The question is at which pressure the volume per atom of CeO2 (fluorite) reaches 12.527 Å³, within 0.020 Å³. I answered it with LDA calculations in GPAW. Calculations can only be done at 0, 2, 4 and 6 GPa.

The first run is at 0 GPa and gives 12.872 Å³.
So far the value is too high. The next setting follows from the fact that pressure lowers the volume per atom, which points to 4 GPa. Its result is 12.635 Å³.
From the last two runs, a linear estimate lands at about 5.8 GPa. At 6 GPa, the closest setting available, the result is 12.524 Å³.
With this result inside the tolerance, the search is complete after three runs.